I searched 12 crystals of space group P2_1/c for a shear modulus of 60.9 GPa, allowing 3.0 GPa. The calculations were made with SevenNet-l3i5 in SevenNet 0.13.0, one candidate after another. The table below lists the formation energy of each candidate, as known from earlier calculations.

| candidate | formation energy (eV/atom) |
|---|---|
| RbCOF3 | −2.0452 |
| CoAgBi4 | 0.0972 |
| LaLuAl2O6 | −3.1378 |
| Gd2LuScO6 | −3.5212 |
| LiLa2TaO6 | −3.1429 |
| PdPtTe4 | −0.3142 |
| YScAl2O6 | −3.0872 |
| HfSe2O6 | −1.7195 |
| LaYAl2O6 | −3.1018 |
| CdCoSb4 | −0.0694 |
| CoAgP4 | −0.1519 |
| TiIrO4 | −1.8483 |

The search was guided by a trend seen in earlier results for crystals of space group P2_1/c, namely that a higher formation energy mostly comes with a lower shear modulus.

Starting with CoAgBi4, I obtained a shear modulus of 6.4 GPa.

Since this falls short of the target, I turned to a crystal with a lower formation energy, namely YScAl2O6 (−3.0872 eV/atom), and obtained 62.2 GPa.

This crystal is therefore the one sought, found after two runs.